The 15 candidates are crystals that contain tantalum, and the aim is a formation energy of -0.65 eV/atom within 0.09 eV/atom. Calculations use SevenNet-0 in SevenNet 0.13.0, one candidate per run. The candidates, with their known mean atomic mass:

\begin{tabular}{lr}
\hline
candidate & mean atomic mass (u) \\
\hline
TaNb2C3 (Cm) & 67 \\
TaInO4 (P2/c) & 60 \\
TaNbCrN3 (Imm2) & 61 \\
TaNbW2 (P4/mmm) & 160 \\
HfTa2Nb3N6 (Cm) & 75 \\
Ti2TaPd3Si3 (Amm2) & 76 \\
TaVCN (P3m1) & 64 \\
Ta2C (R-3m) & 125 \\
TiTaVN3 (P-6) & 54 \\
HfTaC2 (R-3m) & 96 \\
Ta3Nb2N5 (P-6m2) & 80 \\
TaOsSb2O8 (I-4) & 62 \\
Hf3TaW2N6 (P-6) & 97 \\
Na2Li2Ta3NbO12 (R3) & 44 \\
Hf3Ta9In10 (C2/m) & 151 \\
\hline
\end{tabular}

Among crystals that contain tantalum, a higher mean atomic mass has mostly gone with a higher formation energy in earlier results. The choice is guided by this.

The search starts with HfTa2Nb3N6, for which a formation energy of -1.16 eV/atom is obtained.

Too low. Next comes Hf3TaW2N6, whose mean atomic mass is higher (97 u). Result: -0.93 eV/atom.

A linear estimate from the last two results places the target near a mean atomic mass of 124 u. The closest remaining candidate, Ta2C at 125 u, gives -0.61 eV/atom.

Ta2C meets the target of -0.65 eV/atom with -0.61 eV/atom, after three runs.